**Finding the share of Au replaced by Co that gives ThAu2 (P6/mmm) a target mean nearest-neighbour distance**

For ThAu2 (P6/mmm) we ask which share of Au replaced by Co gives a mean nearest-neighbour distance of 2.91 Å within 0.02 Å. The answer comes from a series of r2SCAN calculations carried out in the unnamed plane-wave code. Only 0, 25, 50, 75 and 100 % can be chosen as settings for a run.

The first run, at 25 %, gives 2.86 Å. We are below the target and need a second point to find the direction. At 50 % the result is 2.75 Å. That step took us the wrong way. At 0 %, on the opposite side, the result is 2.92 Å. With this, we are within the tolerance of the target, and no further runs are needed. An interpolation between the runs puts exactly 2.91 Å at roughly 4.2 %.

The following table summarises the runs discussed so far, from first to last.

| share replaced (%) | mean nearest-neighbour distance (Å) |
|---|---|
| 25 | 2.86 |
| 50 | 2.75 |
| 0 | 2.92 |